At which pressure does the mean nearest-neighbour distance of CoPd3Si2Ge2 (Pm) come to 2.3767 Å, within 0.0010 Å? We answer this with r2SCAN runs in VASP. We can run the calculations only at 0, 3, 6 and 9 GPa.

First run at 0 GPa: 2.3965 Å. The current value is too high. Because pressure usually brings the atoms closer together, the search continues with 6 GPa and gets 2.3762 Å. This meets the target of 2.3767 Å, so no further runs are needed. Between the runs, interpolation places exactly 2.3767 Å at roughly 5.85 GPa.